For ZrHfPb2O6 (R3m), runs with PBE in GPAW were used to locate the pressure that gives a band gap of 3.01 eV ± 0.01 eV. Calculations are available only at the following settings: 0, 1.5, 3 and 6 GPa.

The run at 0 GPa, the first of the series, gives 3.03 eV.

A value that is too high at the outermost setting leaves only one direction open. This was the outcome of the first run, and the search continued with 1.5 GPa, which gave 3.01 eV.

This value lies within the tolerance of the target, and the search stops after two runs.